## Step by step: reaching a chosen band gap in Sb2S2O (single layer) by changing the strain along the line at right angles to a shortest lattice vector under uniaxial stress

Our question is simple to state: what strain along the line at right angles to a shortest lattice vector under uniaxial stress brings the band gap of Sb2S2O (single layer) to 2.356 eV, to within 0.005 eV? Calculations with r2SCAN in GPAW 26.7.0 will tell us. Runs are available at 0, +1.2, +2.4 and +4.8 % and at no other settings.

To begin, we try 0 %. The result is 2.263 eV.

The value from the first run, made at the end of the range, is too low. The remaining settings all lie on one side, so +2.4 % comes next. It yields 2.317 eV.

From a linear estimate through the last two runs we get about +4.1 %, so we run at the nearest available setting, +4.8 %. It gives 2.357 eV.

We are now close enough to the target of 2.356 eV, and the search is complete after three runs.